The aim is to find the pressure at which ZrPCl (P-4m2) has a density of 4.24 g/cm³, to within 0.01 g/cm³. Calculations were carried out with PBEsol in VASP. Results can be obtained at 0, 0.5, 1 and 2 GPa, but not at intermediate or further settings.

At 0 GPa, the initial calculation yields 4.19 g/cm³.

So far the value is too low. It is known that pressure raises the density. The search therefore continues with 1 GPa, and the result is 4.24 g/cm³. This value meets the target within the tolerance, and the search is therefore complete.